**Looking through crystals of space group I-42m for a set value of band gap**

This search goes through 11 crystals of space group I-42m one at a time, calculating the band gap with PBEsol in VASP, until one reaches 1.32 eV within 0.10 eV.

The formation energy of each candidate is known from earlier calculations:

| candidate | formation energy (eV/atom) |
|---|---|
| Be2GaCuS4 | -0.83 |
| ZnIn2Te4 | -0.32 |
| Be2AlCuS4 | -0.94 |
| TiMnCu2S4 | -0.70 |
| Re3P | -0.08 |
| KYSi2O6 | -2.75 |
| NaMg2AlSe4 | -1.09 |
| Be2InCuS4 | -0.76 |
| Zr2HfSnO8 | -3.10 |
| Zr2HfTiS8 | -1.32 |
| BaTiAl2O6 | -2.84 |

Among crystals of space group I-42m, a higher formation energy has mostly gone with a smaller band gap in earlier results. The search uses this as a guide.

The calculation for Re3P, the first candidate, gives 0.00 eV.

The value falls short, so we pick Zr2HfTiS8, with a lower formation energy of -1.32 eV/atom. Result: 0.61 eV.

Linear estimate from the last two results: a formation energy of about -2.76 eV/atom. The closest remaining candidate is KYSi2O6, at -2.75 eV/atom, which gives 3.67 eV.

No match found over three runs. The search rule, taken with the results to date, points to a formation energy between -2.75 eV/atom and -1.32 eV/atom for the crystal we are after. None of the candidates not yet tried lies in that interval. The closest was Zr2HfTiS8, at 0.61 eV.